Which biaxial strain in the (0001) plane gives Hf3Nb2C5 (R-3m) a density of 10.51 g/cm³? We accept results within 0.02 g/cm³. The calculations use MACE with MACE-MPA-0. We can only run the calculation at 0, +0.8, +1.6 and +2.4 %. No other settings are available.

The first run, at +0.8 %, gives 10.63 g/cm³. From physics we know that stretching a crystal usually lowers its density. The current value is too high, so we move to +2.4 %. The result is 10.41 g/cm³. The linear estimate from the last two runs is about +1.67 %. The closest setting we can use is +1.6 %. There the result is 10.52 g/cm³. This meets the target. The search is over after three runs.